Sought: the strain along [1-100] under uniaxial stress at which MoTeSe (P-6m2) has a band gap of 0.360 eV, within 0.010 eV. Calculations with PBE+D3(BJ) in VASP 6.6.1. Of all settings, only 0, +0.75, +1.5 and +2.25 % can be used for runs.

Starting at 0 %, the result is 0.593 eV.

With the value from the extreme setting too high, the search moves inward to +1.5 %, which gives 0.437 eV.

A straight line through the last two results points to about +2.24 %. The nearest setting, +2.25 %, gives 0.364 eV.

Done: +2.25 %, 0.364 eV, after three runs.